Calculations with HSE06@PBE in GPAW are run on 13 crystals that contain sulfur, one after the other, until one has a band gap of 1.526 eV within 0.100 eV. Before these calculations, all structures had been relaxed with PBE.

The table below gives the known mean atomic mass for each candidate.

```
candidate	mean atomic mass (u)
Cd8TeSe3S4 (P3m1)	87.00
K4SeS4 (P-43m)	40.40
Li4ZrS3O (Cmc2_1)	25.68
RbBiS2 (R-3m)	89.64
Sb4Te3S3 (C2/m)	96.60
AgGaS2 (R3m)	60.43
SrSnS3 (R3m)	60.50
Ge3TeSeS (P3m1)	76.09
Ba2S3 (I4_1md)	74.17
ZnCd3S4 (Cm)	66.36
Sr2SCl2 (Ibam)	55.64
Cd2SeS (F-43m)	83.96
ZrSO (P2_13)	46.43
```

Among crystals that contain sulfur, earlier results link a higher mean atomic mass to a smaller band gap in most cases. We use this to choose.

SrSnS3 is calculated first. The band gap is 0.656 eV. The result falls short of the target. We move to ZrSO, with a lower mean atomic mass of 46.43 u, and get 3.774 eV. A straight line through the last two results puts the target at a mean atomic mass of about 56.57 u. Of those left, Sr2SCl2 is nearest, with 55.64 u. It gives 4.159 eV. Sr2SCl2 did not follow the expected trend. Its result moved away from the target, so the mean atomic mass does not explain everything. The search continues. To bring the value down, a crystal with a higher mean atomic mass is chosen. This is AgGaS2 (60.43 u), which gives 1.492 eV. This is the crystal sought. The search ends after four runs.